# Which biaxial strain in the (001) plane gives the target density for Ge4Te3S (Pm)

To find out which biaxial strain in the (001) plane brought the density of Ge4Te3S (Pm) to 5.33 g/cm³ (within 0.01 g/cm³), I did a series of calculations in VASP 6.6.1 with rev-vdW-DF2. I was limited to runs at 0, +0.75, +1.5 and +2.25 %, so no intermediate settings were tried.

The starting point was +1.5 %, and the run there gave 5.40 g/cm³.

The result so far was too high, and stretching a crystal usually lowers its density. That pointed to +2.25 % as the next setting, which gave 5.32 g/cm³.

The result was within the tolerance, which ended the search after two runs.